**Finding the biaxial strain in the (0001) plane at which AlInCu2O4 (P-3m1) reaches a target maximum zone-centre phonon frequency without LO shift**

Find the biaxial strain in the (0001) plane at which AlInCu2O4 (P-3m1) has a maximum zone-centre phonon frequency without LO shift of 751.5 cm⁻¹, within 0.5 cm⁻¹. The runs use PBEsol in VASP. The search is restricted to -2.4, -1.6, -0.8 and 0 %, since no other settings can be run.

At 0 %, the first run gives 747.9 cm⁻¹. Too low already at the end setting: this leaves only the settings on one side. Trying −1.6 % next gives 754.6 cm⁻¹. A linear estimate gives about −0.86 %. The nearest setting that can be run is −0.8 %. It gives 751.4 cm⁻¹. This matches 751.5 cm⁻¹ within the tolerance, which ends the search.